Problem: at which biaxial strain in the (010) plane does the mean nearest-neighbour distance of Ga2InSbP2 (Imm2) reach 2.4544 Å, within 0.0005 Å? Calculations with r2SCAN in VASP 6.6.1 answer this. Results can be obtained for 0, +0.5, +1 and +1.5 %, and for no other settings.

Run one is made at +0.5 % and gives 2.4478 Å. Known from physics: stretching a crystal usually moves its atoms apart. With the current value too low, the search moves to +1 % and obtains 2.4510 Å.

By a linear estimate from the last two runs, the target lies near +1.53 %. The closest setting available, +1.5 %, gives 2.4545 Å. This is within the tolerance, so the search ends here.